Search among crystals of the Cu3Au type for a crystal with a specified transverse speed of sound

From 10 crystals of the Cu3Au type, a crystal with a transverse speed of sound of 1.87 km/s, within 0.08 km/s, was sought. Each candidate was calculated individually with MACE-MPA-0 in MACE.

The table below gives the volume per atom for each candidate, as obtained in previous calculations.

\begin{tabular}{lr}
\hline
candidate & volume per atom (Å³) \\
\hline
Ag3Pd & 17.2 \\
VAg3 & 17.7 \\
TaIr3 & 15.1 \\
LaPb3 & 30.5 \\
FePt3 & 15.0 \\
NaPb3 & 29.8 \\
La3Sn & 32.1 \\
TaRh3 & 14.9 \\
YZr3 & 25.1 \\
TaCo3 & 12.2 \\
\hline
\end{tabular}

Among crystals of the Cu3Au type, earlier results showed that the transverse speed of sound was mostly lower where the volume per atom was larger, and candidates were chosen accordingly. The search began with FePt3, which gave 2.37 km/s. The result was too high, so a crystal with a larger volume per atom was chosen next: VAg3, with a volume per atom of 17.7 Å³. It gave 1.58 km/s. According to a linear estimate, the target corresponded to a volume per atom of about 16.7 Å³. The next candidate was Ag3Pd (17.2 Å³), which gave 1.87 km/s. This crystal was therefore the one sought, and the search ended.